# Finding a target density among crystals of space group R-3m

Target: a density of 2.467 g/cm³, tolerance 0.200 g/cm³, among 10 crystals of space group R-3m. The calculations use r2SCAN+D4 in VASP 6.6.1 and treat one candidate at a time.

The mean atomic mass of every candidate is already known:

```
candidate   mean atomic mass (u)
Bi2S3                     102.83
Sb2Se3                     96.09
MgZnO2                     30.42
LiHF2                      11.49
In2Te3                    122.49
Zn2GaIn3O8                 48.07
LiInSe2                    69.93
KN3                        20.28
Sb2Te3                    125.26
Sb2S3                      67.94
```

For crystals of space group R-3m, earlier results link a higher mean atomic mass to a higher density in most cases. The search uses this to pick candidates. The search begins with MgZnO2, whose density is 5.359 g/cm³. That is too high, so the next candidate has a lower mean atomic mass: LiHF2, at 11.49 u. It gives 2.335 g/cm³. This is the crystal sought. The search takes two runs in all.